Calculations with PBEsol+D3(BJ) in SIESTA determine at which biaxial strain in the (010) plane the band gap of Si2GeO6 (C222) reaches 4.17 eV, to within 0.01 eV. Structures come from a prior relaxation with PBEsol. Only the settings -1.6, -0.8, 0, +0.8 and +1.6 % can be computed.

Run one, at 0 %: 4.28 eV. One run cannot show the direction for a value above the target. A run at -1.6 % is added and gives 4.33 eV. The last step went the wrong way. The next run, on the other side at +0.8 %, gives 4.24 eV. The step helped but did not reach the target. A run further on, at +1.6 %, yields 4.17 eV. The result lies close enough to 4.17 eV, within the tolerance, and the search is complete.